Using UPET 0.3.1 with PET-OMat-S+D3(BJ), we calculate the elastic constant C11 of 14 crystals of two elements one at a time until one comes within 10 GPa of 95 GPa.

Earlier calculations give the mean nearest-neighbour distance of each candidate, as listed below.

| candidate | structure | mean nearest-neighbour distance (Å) |
|---|---|---|
| MgTe2 | Pa-3 | 2.822 |
| InSe | P-6m2 | 2.664 |
| Mg3Sb2 | P-3m1 | 2.862 |
| InAs | wurtzite | 2.647 |
| InSe | P6_3mc | 2.663 |
| GaF3 | R-3c | 1.919 |
| NiO2 | R-3m | 1.867 |
| BP | R-3m | 1.852 |
| CaH2 | fluorite | 2.320 |
| CO2 | P4_12_12 | 1.379 |
| ZrO2 | P4_2/nmc | 2.076 |
| ZrS2 | CdI2 type | 2.557 |
| InSb | wurtzite | 2.835 |
| AlP | R-3m | 2.294 |

The choice is guided by earlier results for crystals of two elements: those whose mean nearest-neighbour distance is larger mostly have an elastic constant C11 that is lower.

Our first calculation, for BP, yields 390 GPa. With the result above the target, we try Mg3Sb2, whose mean nearest-neighbour distance of 2.862 Å is larger. Its result is 77 GPa. The last two results, joined by a straight line, suggest a mean nearest-neighbour distance of about 2.804 Å. The closest remaining match is MgTe2, with 2.822 Å, giving 76 GPa. Against the rule of thumb, the result for MgTe2 moved away from the target, so the mean nearest-neighbour distance is clearly not all that counts. The search continues. Since the result is below the target, the next candidate should have a smaller mean nearest-neighbour distance. We pick InSe (P6_3mc) (2.663 Å), which gives 62 GPa. Contrary to expectation, InSe (P6_3mc) takes us further from the target. The mean nearest-neighbour distance is evidently not the whole story, and the search continues. Since the result is below the target, the next candidate should have a smaller mean nearest-neighbour distance. We pick ZrS2 (2.557 Å), which gives 127 GPa. A straight line through the last two results puts the target at a mean nearest-neighbour distance of about 2.609 Å. Of the remaining candidates, InAs (2.647 Å) comes closest, and it gives 88 GPa. So this crystal is the one sought, found in six runs.